Identifying a crystal with the target minimum direct gap among crystals that contain tellurium

The aim is to find, among 15 crystals that contain tellurium, a crystal whose minimum direct gap is within 0.1 eV of 1.0 eV. Each candidate is calculated in turn with HSE06 in the unnamed code. For all candidates, the mean atomic mass is known beforehand and listed below.

| candidate | structure | mean atomic mass (u) |
|---|---|---|
| Cu2HgGeTeSeS2 | Cm | 84 |
| SnPb6Te7 | R-3m | 161 |
| Mg5Te4S | I-4m2 | 66 |
| Sr5TeSe4 | I4/m | 88 |
| Zn5Te2Se3 | R3m | 82 |
| HgZnTe2 | P3m1 | 130 |
| Mg4TeSe3 | Pm-3m | 58 |
| NaZn2AlTe4 | I-42m | 86 |
| Zn2TeSe | P-4m2 | 84 |
| GaInCdTe4 | I-4 | 115 |
| Cu2HgGeTe4 | I-42m | 114 |
| TeO3 | R-3c | 44 |
| MgTe | zinc blende | 76 |
| InCuTe2 | I-42d | 108 |
| Ag2SnTe2Se | Cmc2_1 | 111 |

The choice uses the trend found earlier for crystals that contain tellurium: a higher mean atomic mass mostly comes with a smaller minimum direct gap.

The first candidate, Ag2SnTe2Se, gives 0.6 eV. The value falls short of the target, so InCuTe2, with a lower mean atomic mass of 108 u, comes next and gives 1.0 eV. It is thus the crystal sought, identified after two runs.